Selection among crystals that contain calcium by transverse speed of sound

Among 8 crystals that contain calcium, one with a transverse speed of sound of 4.026 km/s to within 0.090 km/s is sought. Candidates are calculated one after another, using optB88-vdW in CP2K.

The mean atomic mass of each candidate is already known and is listed below.

```
candidate         structure  mean atomic mass (u)
CaS               rock salt                    36
CaCdAu2             Heusler                   137
CaTiO3     cubic perovskite                    27
Ca3Tl2Cd              P-3m1                   107
SrCa2As2              P-3m1                    64
SrCa3            Cu3Au type                    52
CaSnO3     cubic perovskite                    41
Ca6BiSbN2             Fm-3m                    60
```

For crystals that contain calcium, earlier results indicate that the transverse speed of sound is mostly lower where the mean atomic mass is higher. This trend is used to select the next candidate.

The first candidate is CaCdAu2, with a calculated transverse speed of sound of 1.304 km/s. The result is too low. The next candidate therefore has a lower mean atomic mass: SrCa2As2, at 64 u, which gives 2.543 km/s. With the value too low, the next choice is CaTiO3, whose mean atomic mass of 27 u is lower. The calculation gives 5.254 km/s. Joining the two latest results by a straight line gives a mean atomic mass of roughly 44 u for the target. Among those left, CaSnO3, with 41 u, lies nearest. Its result is 4.094 km/s. The result agrees with the target of 4.026 km/s within the tolerance, and this crystal is therefore the one that was sought.